Finding the pressure at which LiAgH2O2 (Pm) has a desired lattice parameter b

The aim was to find the pressure at which LiAgH2O2 (Pm) attained a lattice parameter b of 3.2080 Å within 0.0030 Å. Calculations were performed with PBEsol in VASP 6.6.1. Only the settings 0, 4, 8, 12 and 16 GPa were available for the calculations.

The starting point was 0 GPa, with a result of 3.2628 Å.

The next step followed from the fact that pressure usually shortens the lattice parameters. Given that the value so far was too high, 8 GPa was evaluated and produced 3.2162 Å.

Since the last change was in the correct direction but too small, we continued to 16 GPa and obtained 3.2075 Å.

With this value within the tolerance, the search ended.